Pressure as a means to set the density of ZrC (rock salt)

We determine, with SCAN in GPAW, the pressure at which ZrC (rock salt) attains a density of 6.939 g/cm³ to within 0.020 g/cm³. The accessible settings are restricted to 0, 4, 8, 12 and 16 GPa.

We begin at 0 GPa and obtain 6.611 g/cm³.

With the value too low, the next step follows from physics: pressure raises the density. Hence 8 GPa, giving 6.829 g/cm³.

From a straight line through the last two points, the target lies near 12.0 GPa. The run at 12 GPa, closest to it, yields 6.930 g/cm³.

With this result within tolerance, the search for 6.939 g/cm³ ends.